### Worked solution: a target density among crystals that contain tantalum

Here I look among 13 crystals that contain tantalum for one with a density of 4.79 g/cm³ within 0.40 g/cm³, calculating each candidate in turn with CHGNet 0.3.0 in the chgnet package. The table lists the mean atomic mass, which I already have for all candidates.

| candidate | structure | mean atomic mass (u) |
|---|---|---|
| TaO2F | P4/mmm | 57.99 |
| TaW2O8 | Cmmm | 61.51 |
| TaVP2O10 | Amm2 | 32.42 |
| TiTaO4 | Cmmm | 48.80 |
| TaWC2 | P4/mmm | 97.20 |
| TaBe12 | I4/mmm | 22.24 |
| LiTaO3 | R3c | 47.18 |
| TaNbC2 | P-6 | 74.47 |
| TaC | rock salt | 96.48 |
| TaIrO4 | Cmmm | 72.86 |
| TaPt3 | Pmmn | 191.55 |
| TaVSb2O10 | Amm2 | 45.39 |
| TaAsO4 | Cmcm | 53.31 |

I choose using a trend from earlier results for crystals that contain tantalum: where the mean atomic mass is higher, the density is mostly higher as well.

1. I start with TiTaO4, whose density comes out as 7.06 g/cm³.
2. The result is above the target. Next I try TaVP2O10, whose mean atomic mass is lower (32.42 u), and obtain 3.92 g/cm³.
3. The straight line through the last two results crosses the target at a mean atomic mass of about 36.96 u. I therefore calculate TaVSb2O10 (45.39 u), which gives 4.54 g/cm³.

The result for TaVSb2O10, 4.54 g/cm³, reaches the target of 4.79 g/cm³ after three runs in total.